This memo reports a search for the biaxial strain in the (001) plane at which GeSn (zinc blende) has a Poisson's ratio of 0.2525, to within 0.0010. All runs use PBEsol in Quantum ESPRESSO 7.5. Runs are available only at -1.6, -0.8, 0, +0.8 and +1.6 %.

Starting at 0 % yields 0.2585. Too high. With only one point the direction is unclear, so −0.8 % was tried next, giving 0.2644.

Drawing a straight line through the last two results puts the target near +0.81 %. At +0.8 %, the nearest setting available, the result is 0.2520. That is within tolerance of the target, so the search stops here.